### Selection of a crystal with a given electron affinity from films that contain sulfur

Using CP2K and PBE, the electron affinity is calculated for candidates from a set of 11 films that contain sulfur, one at a time, until a value within 0.10 eV of 3.32 eV is found. The crystal structures were relaxed beforehand with r2SCAN. For each candidate, the band gap from earlier calculations is as follows.

| candidate | crystal structure | film | band gap (eV) |
|---|---|---|---|
| BaCSNCl(010) | P2_1/m | 7.0 Å | 3.79 |
| KYS2(11-20) | R-3m | 8.1 Å | 2.50 |
| CsLiS(11-20) | P6_3/mmc | 8.5 Å | 2.07 |
| MgCdS2(11-20) | R-3m | 7.6 Å | 0.87 |
| ZnPbSeS(10-10) | P6_3mc | 6.8 Å | 1.97 |
| GaCuS2(110) | I-42d | 7.5 Å | 1.46 |
| CdPbSeS(11-20) | P3m1 | 8.1 Å | 1.45 |
| AgGaS2(110) | I-42d | 6.1 Å | 2.03 |
| MgCd2S3(010) | Imm2 | 12.2 Å | 2.04 |
| BaNa2S2(11-20) | P-3m1 | 9.1 Å | 2.40 |
| PbSO3(010) | P2_1/m | 8.0 Å | 2.58 |

For films that contain sulfur, earlier results indicate that band gap and electron affinity mostly move in opposite directions: a larger band gap goes with a smaller electron affinity. This relation is used to select candidates. Starting with BaCSNCl(010), the calculation yields an electron affinity of 1.62 eV. Since the value falls short of the target, the search moves to a smaller band gap. KYS2(11-20), at 2.50 eV, gives 2.20 eV. Below target. Selecting a smaller band gap: GaCuS2(110), band gap 1.46 eV, result 3.86 eV. Linear estimate: target at band gap ≈ 1.80 eV. Nearest remaining candidate: ZnPbSeS(10-10), band gap 1.97 eV. Result: 3.36 eV. This crystal meets the criterion, which concludes the search.